In this section I look among 10 crystals of space group I-42m for one whose formation energy is −3.4238 eV/atom, to within 0.1000 eV/atom. Each candidate was calculated in turn with PBEsol, using GPAW 26.7.0. For each candidate I already have the mean nearest-neighbour distance from previous calculations, which the following table lists.

| candidate | mean nearest-neighbour distance (Å) |
|---|---|
| Hf3TiO8 | 1.9786 |
| Ga3InTe4 | 2.8456 |
| ZrHf2SnO8 | 2.0378 |
| ZnCu2GeSe4 | 2.3914 |
| HfAl2PbO6 | 1.9968 |
| HfZnCu2Se4 | 2.4233 |
| Cu2HgGeS4 | 2.3065 |
| Rb2AlInSe4 | 2.6917 |
| NaTi2BiO6 | 2.0518 |
| In8As7P | 2.6069 |

Earlier results for crystals of space group I-42m show that those with a larger mean nearest-neighbour distance mostly have a higher formation energy. I use this to guide the choice of the next candidate.

1. For HfZnCu2Se4, the first candidate, I obtain −0.5735 eV/atom.
2. The result is above the target. Moving to a smaller mean nearest-neighbour distance, I took Hf3TiO8, at 1.9786 Å, which gives −3.4157 eV/atom.

This is the crystal I was looking for, so the search ends here, after two runs.